The task is to find the biaxial strain in the (100) plane that brings the maximum atomic spin moment of Sr3CdFe2O6 (C2/m) to 2.93 μB within 0.01 μB. To this end, calculations were performed with PBE in GPAW. Only the settings -1.6, -0.8, 0, +0.8 and +1.6 % are open to calculation in the present work.

The initial run was made at 0 % and produced 2.97 μB.

To determine the direction of change, given that the value is too high, a second run was made at -0.8 %. It produced 2.93 μB.

This value agrees with the target of 2.93 μB within the tolerance, and the search ends here.